Calculations with PBEsol in GPAW 26.7.0 are used to determine the pressure at which the lattice parameter b of Si7Ge (Amm2) equals 7.6905 Å, within a tolerance of 0.0070 Å. Each run must use one of the following settings: 0, 1.5, 3, 4.5 and 6 GPa.

Starting at 0 GPa, the value comes out as 7.7351 Å. Because the current value is too high and pressure usually shortens the lattice parameters, the setting is moved accordingly. The run at 1.5 GPa gives 7.6942 Å. This agrees with the target of 7.6905 Å within the tolerance, which concludes the search after two runs.